A mean nearest-neighbour distance of 2.26 Å, to within 0.04 Å, is sought among 14 crystals that contain bismuth. One candidate at a time is calculated with PBEsol in VASP 6.6.1.

Each candidate is listed with its mean atomic mass, which is known beforehand.

| candidate | structure | mean atomic mass (u) |
|---|---|---|
| Ca5Bi3 | P6_3/mcm | 103.42 |
| AgBiF4 | Cmmm | 65.47 |
| Zn3BiP | Pmm2 | 87.22 |
| Cs2NaBiBr6 | Fm-3m | 97.72 |
| Na2NbBiO6 | R3 | 44.39 |
| BaSrBiSb5 | P4/mmm | 130.34 |
| Ga2InBiAs2 | P3m1 | 102.18 |
| FeOsBi2I2 | P2/m | 152.97 |
| K4Ag2BiAs | Amm2 | 82.00 |
| Ba2TaBiO6 | P4/mmm | 76.06 |
| NaFeBi2O6 | R3 | 59.28 |
| Bi2P2Te2S | P2/m | 109.60 |
| AlGaBi2 | P3m1 | 128.67 |
| K2Bi4S7 | C2/c | 87.58 |

In earlier results for crystals that contain bismuth, the mean atomic mass and the mean nearest-neighbour distance mostly rise together: a higher mean atomic mass is accompanied by a larger mean nearest-neighbour distance. The choice of candidates follows this trend.

1. A first calculation is made for NaFeBi2O6, giving 2.09 Å.
2. The value falls short of the target. Next, Ba2TaBiO6 is chosen for its higher mean atomic mass (76.06 u), and 2.25 Å is obtained.

This crystal is accordingly taken as the one that was looked for, and no further crystals are examined.